**Finding the share of Cl replaced by Br that gives CsCl (CsCl type) the band gap we want**

Our task is to find the share of Cl replaced by Br at which CsCl (CsCl type) has a band gap of 4.64 eV, within 0.02 eV. We shall do this by running PBEsol calculations in the unnamed plane-wave code. Runs are possible at 0, 25, 50, 75 and 100 %, and at no other settings in between or beyond these.

A first run at 75 % returns 4.57 eV. This is below the target. To see which way to move, we need a second run, so we try 25 % and get 4.95 eV. Because the target sits between the results at 25 % and 75 %, we run at 50 % next. The result is 4.69 eV. Between the neighbouring settings 50 % and 75 %, the result passes the target of 4.64 eV, yet neither lands within the tolerance. The search therefore ends without a match. The nearest result is 4.69 eV, for 50 %, and interpolating in a straight line puts the target at about 60 %.